The Young's modulus of 9 crystals of space group R3m that contain antimony is to be calculated with PET-OMat-S in UPET, one candidate at a time, until one meets 104.87 GPa within 2.00 GPa. Values of the formation energy from earlier calculations are available for all candidates and appear in the table that follows.

```
candidate   formation energy (eV/atom)
Ga5SbAs4                       −0.2734
AlGaIn3Sb5                     −0.1065
In5Sb4As                       −0.1254
Y2Pd2BiSb                      −1.0212
Al3Ga2Sb4P                     −0.1897
In4SbAs2P                      −0.1740
Al4SbAs2P                      −0.3897
BaHfBiSb                       −0.5756
Ga4SbAs2P                      −0.2648
```

Previous results for crystals of space group R3m that contain antimony suggest that their Young's modulus mostly falls as the formation energy rises, being lower where the formation energy is higher. This relation guided which candidates were tried. The first candidate is Ga4SbAs2P, whose Young's modulus comes out as 87.46 GPa. To raise the result, we choose a crystal with a lower formation energy, BaHfBiSb at −0.5756 eV/atom, which gives 61.69 GPa. The result for BaHfBiSb moved away from the target, against the rule of thumb, so the formation energy is not all that counts. The search continues. With the result too low, the search moves to Y2Pd2BiSb, whose formation energy of −1.0212 eV/atom is lower, and obtains 106.17 GPa. That places it within the tolerance, and the search concludes after three runs.